This search goes through 11 crystals of space group Cm that contain phosphorus for a band gap of 1.17 eV, within 0.06 eV. LAK calculations in VASP 6.6.1 treat one candidate at a time. The structures used here are r2SCAN relaxations. Each candidate's mean atomic mass, known beforehand, is given below.

| candidate | mean atomic mass (u) |
|---|---|
| Ta4AsP3 | 111 |
| In6Sb2As2PN | 94 |
| In5SbAs3P | 95 |
| TaNb2P3 | 77 |
| Na2Mg2SbP | 41 |
| Al6PN5 | 22 |
| Ga2AsP | 61 |
| Ga5SbAs3P | 73 |
| AlB3PN3 | 17 |
| Nb2AsP | 73 |
| Al5SbAs3P | 51 |

Earlier results for crystals of space group Cm that contain phosphorus suggest that a higher mean atomic mass usually comes with a smaller band gap. The search uses this. Starting with Ta4AsP3 gives 0.00 eV. Since the value is too low, Ga5SbAs3P is tried next for its lower mean atomic mass of 73 u. It gives 1.17 eV. That matches 1.17 eV within the tolerance. The search stops after two runs.